Among 9 crystals that contain aluminium, one with a phonon-limited resistivity at 300 K of 6 μΩ cm is sought. The tolerance is 1 μΩ cm. Candidates are calculated one after the other with PBEsol in the unnamed code. Earlier calculations supply the Drude plasma energy. The table gives it for every candidate.

| candidate | structure | Drude plasma energy (eV) |
|---|---|---|
| TiAlAg | I4mm | 3.7 |
| Al2CuPt | P3m1 | 6.4 |
| AlCo2Si2 | P-3m1 | 4.5 |
| Sc2AlSi2 | Immm | 4.2 |
| AlGaRu2 | Heusler | 7.1 |
| YAl2Si2 | P-3m1 | 4.7 |
| AlCu2Pt | P-3m1 | 6.5 |
| Al4Pt | I4/mmm | 7.4 |
| HfAl3 | Cu3Au type | 7.3 |

Among crystals that contain aluminium, a higher Drude plasma energy mostly goes with a lower phonon-limited resistivity at 300 K. Earlier results show this. The choice of candidate follows from it.

The first candidate is TiAlAg. Its phonon-limited resistivity at 300 K comes out at 15 μΩ cm. The result is too high. Next comes AlCu2Pt, with a higher Drude plasma energy of 6.5 eV. Its value is 6 μΩ cm. This crystal is the one sought. The search ends.